Searching crystals of space group Pm for one with the wanted minimum direct gap

I looked for one of 10 crystals of space group Pm with a minimum direct gap of 0.375 eV within 0.060 eV, calculating the candidates one by one with LDA in CP2K 2026.2.

For each candidate, the mean nearest-neighbour distance is known from earlier work, and I've listed it below.

| candidate | mean nearest-neighbour distance (Å) |
|---|---|
| AlGa5Sb6 | 2.623 |
| AlGa5N6 | 1.915 |
| Y2GaInN4 | 2.068 |
| AlGa5As6 | 2.433 |
| AlGa5P6 | 2.340 |
| MgZnO2 | 1.956 |
| MgGaInSnN4 | 2.006 |
| Al3GaSb2AsP | 2.449 |
| Si7Ge | 2.332 |
| Sb4Te3Se3 | 2.757 |

Within crystals of space group Pm, earlier results point to a smaller minimum direct gap for those with a larger mean nearest-neighbour distance in most cases, so I used that as a guide.

The search began with Y2GaInN4, giving 0.826 eV. With the result too high, I turned to Si7Ge, which has a larger mean nearest-neighbour distance (2.332 Å), and obtained 0.347 eV. This crystal fits the target, so no further candidates needed checking.